Looking for the pressure that gives MgZrTiO5 (Cmc2_1) the wanted lattice parameter b

We want the lattice parameter b of MgZrTiO5 (Cmc2_1) at 9.969 Å, within 0.007 Å, and need the pressure that gets us there. Method: PBEsol, program: Quantum ESPRESSO. The available settings are limited to 0, 2, 4 and 8 GPa, and the answer must be sought among these.

First run at 2 GPa: 10.006 Å. With the value too high and knowing that pressure usually shortens the lattice parameters, we step over to 4 GPa. That run gives 9.971 Å. That matches 9.969 Å within the tolerance. Search finished.